## Searching crystals that contain vanadium for a chosen net spin moment per atom

The question was which of 13 crystals that contain vanadium had a net spin moment per atom of 0.186 μB, within 0.006 μB. We calculated the net spin moment per atom one candidate at a time, with PBE+D3(BJ) in GPAW.

From earlier calculations we already had the density of states near the Fermi level of each candidate, listed below.

| candidate | DOS within 0.2 eV of the Fermi level (states/eV per atom) |
|---|---|
| VWTe2S2 (P3m1) | 0.3 |
| VGaTe4 (P-6m2) | 0.8 |
| VInAs2Cl2 (Amm2) | 0.5 |
| VBiSe4 (P-6m2) | 0.5 |
| VInSe2O2 (P-6m2) | 0.4 |
| VPSe4 (P-6m2) | 0.3 |
| NbVAs2Br2 (Cm) | 0.7 |
| VMnS4 (P-6m2) | 0.6 |
| VMoTeS3 (P3m1) | 0.4 |
| VBiS4 (P-6m2) | 0.7 |
| TiVCl6 (P-31m) | 0.7 |
| VWO4 (P-6m2) | 0.3 |
| VPt2Te6 (C2/m) | 0.5 |

Earlier work on crystals that contain vanadium had shown that a higher density of states near the Fermi level mostly meant a larger net spin moment per atom, so we chose accordingly.

1. We started with VInSe2O2, which gave 0.091 μB.
2. That was too low, so the next crystal had a higher density of states near the Fermi level. It was NbVAs2Br2, with 0.7 states/eV per atom, and it gave 0.182 μB.

That matched 0.186 μB, which made this the crystal we had been after.